The runs below seek the biaxial strain in the (10-10) plane at which CdZnS2 (P3m1) has a volume per atom of 22.66 Å³, within 0.05 Å³. All of them were carried out with r2SCAN in VASP 6.6.1. Runs can be carried out at -2.4, -1.2, 0, +1.2 and +2.4 % and at no other settings.

A first calculation at 0 % returns 22.40 Å³. The value so far was too low, and since stretching a crystal usually gives it more volume, the search moved to +2.4 %, which gave 22.94 Å³. A linear estimate from the last two runs places the target near +1.2 %, so the next run is made at the nearest available setting, +1.2 %. It yields 22.68 Å³. That result lies close enough to the target of 22.66 Å³, and no further runs were needed.